The question here is at which pressure the lattice parameter a of Al2GaAs2P (P3m1) reaches 3.9511 Å, within 0.0050 Å. I answer it with calculations using PBEsol in SIESTA 5.4.2. For reference, the settings that can be run are 0, 1.5, 3, 4.5 and 6 GPa. Values in between cannot be computed directly.

I start at 0 GPa, which gives 3.9780 Å. The value so far is too high. Since pressure usually shortens the lattice parameters, the next run moves to 3 GPa, which gives 3.9295 Å. The straight line through the two latest points crosses the target at roughly 1.7 GPa. At 1.5 GPa, the nearest setting, the value is 3.9528 Å. This meets the target of 3.9511 Å within the tolerance, which ends the search.